Using VASP at the PBEsol level, I search for the pressure that brings the lattice parameter c of Zr4As4C (I4/mmm) to 20.7007 Å, with a tolerance of 0.0400 Å. For this question I was limited to 0, 1.5, 3 and 6 GPa.

At 0 GPa, the first calculation yields 21.5568 Å. At this point my result was too high. It is known that pressure usually shortens the lattice parameters, so the next setting I chose was 1.5 GPa, and it yielded 21.3407 Å. Drawing a straight line through the two most recent results, I place the target at about 5.9 GPa. The calculation at 6 GPa, the closest setting available, yields 20.7079 Å. This matches the target of 20.7007 Å within the tolerance, so I stopped the search after three runs.